## Screening crystals of space group R-3m for a chosen maximum zone-centre phonon frequency without LO shift

We now ask which of 14 crystals of space group R-3m has a maximum zone-centre phonon frequency without LO shift of 268.02 cm⁻¹, within 30.00 cm⁻¹, calculating the maximum zone-centre phonon frequency without LO shift for one candidate at a time with SevenNet-l3i5 in SevenNet 0.13.0. From earlier calculations we already know the mean nearest-neighbour distance of each candidate, as listed in the following table.

<table>
<tr><th>candidate</th><th>mean nearest-neighbour distance (Å)</th></tr>
<tr><td>Cd2AuPtGe2</td><td>2.7092</td></tr>
<tr><td>Mg2Pt3O8</td><td>2.0632</td></tr>
<tr><td>RbBiO2</td><td>2.5875</td></tr>
<tr><td>Zr3Hf2CN4</td><td>2.2934</td></tr>
<tr><td>Ba3W2O8</td><td>2.0776</td></tr>
<tr><td>SnSiO4</td><td>1.6950</td></tr>
<tr><td>Mg4Hg3O7</td><td>2.2428</td></tr>
<tr><td>TaCrC2</td><td>2.1170</td></tr>
<tr><td>ZnPbS2</td><td>2.7016</td></tr>
<tr><td>SrSnF4</td><td>2.5195</td></tr>
<tr><td>BeAu4O6</td><td>1.9905</td></tr>
<tr><td>BeCu4O6</td><td>1.8945</td></tr>
<tr><td>CdPbSe2</td><td>2.9453</td></tr>
<tr><td>BeAg4O6</td><td>1.9957</td></tr>
</table>

Our choice is guided by earlier results for crystals of space group R-3m, in which a larger mean nearest-neighbour distance mostly went along with a lower maximum zone-centre phonon frequency without LO shift. The first candidate is BeCu4O6, and the calculation gives a maximum zone-centre phonon frequency without LO shift of 612.84 cm⁻¹. Since the result is too high, Mg4Hg3O7 comes next. Its mean nearest-neighbour distance of 2.2428 Å is larger. The calculation gives 572.22 cm⁻¹. This is too high, so a crystal with a larger mean nearest-neighbour distance is chosen next: ZnPbS2, with a mean nearest-neighbour distance of 2.7016 Å. It gives 250.83 cm⁻¹. Since this is within the tolerance of the target, this crystal is the one we were looking for.